This search asks which of 10 films with (001) faces that contain silicon has a work function of 4.68 eV, within 0.03 eV. We calculate the work function with PBEsol in Quantum ESPRESSO, one candidate at a time. The table below shows the mean nearest-neighbour distance of each candidate, as found in earlier calculations.

| candidate | crystal structure | film | mean nearest-neighbour distance (Å) |
|---|---|---|---|
| Ta3Si4Ge2(001) | C222 | 6.6 Å | 2.601 |
| Ru2Si(001) | Pnma | 11.1 Å | 2.415 |
| IrSi(001) | Pnma | 12.5 Å | 2.391 |
| WMo2Si6(001) | C222 | 19.8 Å | 2.517 |
| Ba2Ca3Si5(001) | – | 10 Å, Ba at the surface | 2.731 |
| HfMoSi(001) | Pnma | 16.3 Å | 2.563 |
| W2MoSi6(001) | C222 | 19.8 Å | 2.514 |
| WMo2Si2Ge4(001) | C2/m | 18.7 Å | 2.601 |
| Ta2MoSi6(001) | C222 | 19.6 Å | 2.543 |
| PdSi(001) | Pnma | 15.2 Å | 2.423 |

Earlier results for films with (001) faces that contain silicon show that those with a larger mean nearest-neighbour distance mostly have a smaller work function. This guides the choice among the candidates. First, we calculate Ba2Ca3Si5(001) and obtain 2.19 eV. The result falls short of the target. We pick Ru2Si(001), with a smaller mean nearest-neighbour distance of 2.415 Å, and obtain 4.70 eV. The result falls within the tolerance of the target, so this crystal is the one sought, found after two runs.